We want the lattice parameter a of HfCo2Si2 (I4/mmm) to come to 5.337 Å, give or take 0.006 Å, by changing the share of Si replaced by Ge. Each run is a calculation with HSE06 in the unnamed plane-wave code. Only the following settings are available for runs: 0, 25, 50, 75 and 100 %.

The first run, at 0 %, gives 5.229 Å. An initial calculation at the limit of the range gave a value below the target. Only settings in one direction are therefore left, and 50 % follows with 5.284 Å. The linear estimate from the last two runs is about 98 %. The nearest setting we can use is 100 %, and it yields 5.340 Å. This result is close enough to the target of 5.337 Å, and we stop here after three runs.

For reference, all runs are collected in the following table in the order they were made.

| share replaced (%) | a (Å) |
|---|---|
| 0 | 5.229 |
| 50 | 5.284 |
| 100 | 5.340 |